## Locating the uniaxial strain along x at which GaN (wurtzite) reaches the wanted band gap

We look for the uniaxial strain along x that gives GaN (wurtzite) a band gap of 1.57 eV, to within 0.01 eV, using PBE in the unnamed plane-wave code. The only settings we can calculate are 0, +0.6, +1.2, +1.8, +2.4 and +3 %.

First run at 0 %: 1.71 eV.

The value from the first run, at an end of the range, is too high. The search therefore continues on the remaining side with +0.6 %, and the result is 1.66 eV.

The linear estimate from the last two runs points to +1.68 %. We run at +1.8 %, the closest setting we have, and get 1.57 eV.

This is within the tolerance, so the search stops here.